**Locating a chosen mean nearest-neighbour distance among crystals that contain mercury**

Which of 10 crystals that contain mercury reaches a mean nearest-neighbour distance of 1.9124 Å, within 0.0300 Å? We answer by computing candidates in turn with MACE-MPA-0+D3(BJ) in MACE 0.3.16.

For guidance, the known mean atomic mass of each candidate appears below.

```
candidate     structure  mean atomic mass (u)
Cd4HgSe5         P6_3mc                 104.5
Hg2PbI6             R3m                 152.2
Mg2Hg4Te3Se3       P3m1                 122.6
ZnHgS2              R3m                  82.5
Zn5Hg3O8             Pm                  66.0
Cs2HgS2O6          R-3m                  57.0
Cd2Hg2TeSe2S       Cmm2                 118.0
CdHgS2               Cm                  94.3
Al3InHg2Te8          C2                 115.6
CdHg4Te4S          Imm2                 145.7
```

Earlier results for crystals that contain mercury show that a higher mean atomic mass mostly goes with a larger mean nearest-neighbour distance. This trend guides the choice of candidates.

Our first candidate, Al3InHg2Te8, yields 2.6778 Å. This exceeds the target. The next candidate has a lower mean atomic mass. We choose Cs2HgS2O6, with 57.0 u, which yields 1.9301 Å. This crystal is therefore the one sought, and the search ends.